The aim was to find which of 12 crystals that contain selenium has a minimum direct gap of 1.72 eV, within 0.07 eV. Candidates were calculated one after another using PBE+D3 in GPAW 26.7.0. Earlier calculations provide the volume per atom for every candidate. These values are given in the following table.

| candidate | structure | volume per atom (Å³) |
|---|---|---|
| Ga2SeS | P3m1 | 23.602 |
| SiSe2 | Ibam | 28.478 |
| CdSe | wurtzite | 28.375 |
| Cd2TeSe | P-4m2 | 31.288 |
| Cd2SeS | P3m1 | 26.662 |
| InSe | P-6m2 | 29.800 |
| Mg2SeS | P-4m2 | 24.154 |
| Mg3ZnSe4 | P4/mmm | 19.945 |
| GaSe | R3m | 25.183 |
| GaInSeS | P3m1 | 25.840 |
| MgZnSe2 | P6_3mc | 24.270 |
| Bi2Se3 | R-3m | 28.939 |

In earlier results for crystals that contain selenium, crystals whose volume per atom is larger mostly have a smaller minimum direct gap. We rely on this trend when selecting candidates.

Mg2SeS was calculated first and gave a minimum direct gap of 2.88 eV. The last result exceeded the target. We therefore moved to a larger volume per atom and calculated Bi2Se3 (28.939 Å³), obtaining 0.20 eV. The last two results define a straight line that reaches the target at a volume per atom of about 26.225 Å³. The nearest remaining candidate, GaInSeS with 25.840 Å³, gave 0.63 eV. With the result below the target, we turned to MgZnSe2, whose volume per atom of 24.270 Å³ is smaller. It yielded 1.71 eV. It is therefore the crystal that was looked for. The search required four runs.